Question: which biaxial strain in the (010) plane gives Si2GeN4 (P2_1/m) a strain normal to the plane of -0.290 %, within 0.040 %? It is answered by runs with PET-OMat-S in UPET. Results can be obtained for -1, -0.5, +0.5 and +1 %, and for no other settings.

Run one is made at +0.5 % and gives -0.215 %. So far the result is too high, and a crystal that is stretched in a plane usually gets thinner across it. This points to +1 % as the next setting. It gives -0.404 %. Final answer: none of the settings works. The results for +0.5 % and +1 %, two neighbouring settings, bracket the target of -0.290 %, but both lie outside the tolerance. The best is +0.5 %, with -0.215 %. Linear interpolation reaches the target at roughly +0.70 %.